The question here is at which biaxial strain in its plane the minimum direct gap of WMoO6 (single layer) reaches 1.231 eV, within 0.009 eV. Calculations with r2SCAN in VASP 6.6.1 are used to answer it. Structural relaxation had already been done with PBE, and the calculations use those structures. Within this work, runs are possible at -1.5, -0.75, 0, +0.75 and +1.5 % and at no other settings.

A first run is made at 0 % and gives 1.190 eV. This is too low, and a single run does not show which way to go, so a second run is made at +1.5 %. It gives 1.091 eV. According to a linear estimate from the last two runs, the target lies near −0.62 %. The closest available setting, −0.75 %, gives 1.233 eV. With this value inside the tolerance, the search is complete after three runs.

All of the runs described so far are summarised below, in the sequence in which they were performed.

| strain (%) | minimum direct gap (eV) |
|---|---|
| 0 | 1.190 |
| 1.5 | 1.091 |
| −0.75 | 1.233 |